Selecting a crystal from crystals of space group Amm2 that contain fluorine by its effective electron mass

Among 8 crystals of space group Amm2 that contain fluorine, I look for one whose effective electron mass is 0.391 mₑ within 0.007 mₑ. Each candidate gets its own PBEsol calculation in Quantum ESPRESSO. For each candidate, the band gap from earlier calculations is:

| candidate | band gap (eV) |
|---|---|
| Mg3CdH6F2 | 2.6 |
| Mg3CdH5F3 | 2.6 |
| Mg4H7F | 3.7 |
| MgZnH3F | 1.3 |
| NaLiMg2F6 | 6.9 |
| NaLiB2F8 | 8.1 |
| NbTlF8 | 1.7 |
| MgCdH3F | 1.6 |

In earlier results for crystals of space group Amm2 that contain fluorine, the effective electron mass was mostly larger when the band gap was larger. This guides the search. First I calculate Mg4H7F and get 0.453 mₑ. Above the target. A crystal with a smaller band gap comes next, NbTlF8 with 1.7 eV, giving 0.481 mₑ. The rule of thumb fails for NbTlF8: its result is further from the target. So the band gap does not settle it, and I keep searching. Since the result is too high, MgZnH3F is chosen next for its smaller band gap of 1.3 eV. Its calculated value is 0.369 mₑ. Below the target. A crystal with a larger band gap comes next, MgCdH3F with 1.6 eV, giving 0.389 mₑ. That matches the target of 0.391 mₑ within the tolerance, and I stop after four runs.